Problem: at which share of Ga replaced by Al does the formation energy of Ga5InN6 (R3) reach -1.09 eV/atom, to within 0.04 eV/atom? We answer this with PBEsol calculations in VASP 6.6.1. Keep in mind that calculations are available only at 0, 40, 60, 80 and 100 %, so the answer has to be one of these settings.

The calculation at 60 % comes out at -0.94 eV/atom. Since the result lies above the target and a single run shows no trend, we add a run at 100 %. It gives -1.24 eV/atom. A straight line through the last two runs reaches the target at about 80 %. The nearest available setting is 80 %, which gives -1.09 eV/atom. That is within the tolerance, which ends the search after three runs.